Objective: identify which of 14 crystals of space group C2/m that contain tungsten has a mean nearest-neighbour distance of 2.68 Å, within 0.02 Å. The mean nearest-neighbour distance is calculated with r2SCAN in VASP, one candidate at a time. Known mean atomic mass for all candidates:

```
candidate,mean atomic mass (u)
CrW7,167.36
Ta2NbW2C5,88.25
Ta2W2Mo3,145.35
WCO,70.62
Ti2W3Si4,84.40
Hf2TiWC4,79.59
TiW3,149.85
W3Si4Ge2,89.90
W2Mo5,121.06
WSnTe3Se,127.39
TiW2SnS8,65.89
W5Mo,169.19
TiGa6W,81.26
TaW3Si8,79.76
```

Earlier results for crystals of space group C2/m that contain tungsten show that a higher mean atomic mass mostly goes with a larger mean nearest-neighbour distance. This guides the choice among crystals of space group C2/m that contain tungsten.

Candidate 1: Hf2TiWC4. Result: 2.21 Å.

Since the value falls short of the target, Ta2W2Mo3 is chosen next for its higher mean atomic mass of 145.35 u. Result: 2.75 Å.

Joining the last two results by a straight line gives a mean atomic mass of roughly 136.83 u for the target. The closest candidate left is WSnTe3Se, with 127.39 u. It gives 2.70 Å.

This is the crystal sought, and the search ends.